### Search for a target refractive index among crystals that contain potassium

Among 12 crystals that contain potassium, a crystal is sought whose refractive index equals 2.559, within 0.050. Each candidate is calculated in turn with PBEsol in VASP.

For each candidate, the band gap is known from earlier calculations and is given here.

```
candidate  structure  band gap (eV)
K4Mg4SbP3       I4mm          1.495
K4I3Cl         Im-3m          3.492
KLaTi2O6       I-42m          1.950
K5ICl4          R-3m          3.533
KSbF6          Fm-3m          5.365
RbKIBr        P4/mmm          3.989
K2SiF6         Fm-3m          7.464
KLaHf2O6       Fm-3m          2.808
KNaS            Pnma          2.544
KGaSe2         I-42d          1.730
KICl2           R-3m          2.103
K2BrCl          C2/m          4.533
```

Guided by earlier results for crystals that contain potassium, in which a larger band gap mostly came with a lower refractive index, the search picks its candidates accordingly. The search starts with KICl2, whose refractive index is found to be 1.873. The value is below the target. Moving to a smaller band gap, the search turns to K4Mg4SbP3 (1.495 eV), which gives 2.557. Since its value falls within the tolerance, this crystal is the one sought.